Which of 9 crystals that contain nitrogen has a minimum direct gap of 0.4 eV, within 0.1 eV? To answer this, candidates are calculated one after another with optB86b-vdW in VASP.

Earlier calculations provide the formation energy of each candidate, as listed below.

| candidate | structure | formation energy (eV/atom) |
|---|---|---|
| AlBN2 | P-6m2 | -0.57 |
| Ge2N2O | Cmc2_1 | -0.66 |
| ScInN2 | R-3m | -0.98 |
| Sc3In2N5 | I4/mmm | -1.22 |
| Y2Sc5InN8 | C222 | -1.77 |
| Li2GeN2 | I4/mmm | -0.23 |
| Li2SiN2 | I4/mmm | -0.48 |
| Sc3Ga2N5 | I4/mmm | -1.36 |
| YScIn2N4 | Pmm2 | -0.94 |

The choice was guided by earlier results for crystals that contain nitrogen, among which those with a higher formation energy mostly also have a larger minimum direct gap.

1. Starting with Li2SiN2, the calculated minimum direct gap is 1.7 eV.
2. The value lies above the target. The next candidate, Sc3In2N5, has a lower formation energy of -1.22 eV/atom and gives 0.4 eV.

The target is met by Sc3In2N5, with 0.4 eV. The search took two runs.